The task: find the number of layers at which MgH2O2 (P-3m1) has a band gap of 4.036 eV, to within 0.008 eV. Each run is a PBE+D3 calculation in SIESTA. Only the settings 1, 2, 3 and 5 layers are available for runs.

A first run at 5 layers gives 4.208 eV. The first result, taken at an end of the range, was too high. That leaves settings on one side only, so we go on with 2 layers, which yields 4.145 eV.

The step helped but was too short. Continuing to 1 layer gives 4.041 eV. That is close enough to the target of 4.036 eV, and we are done after three runs.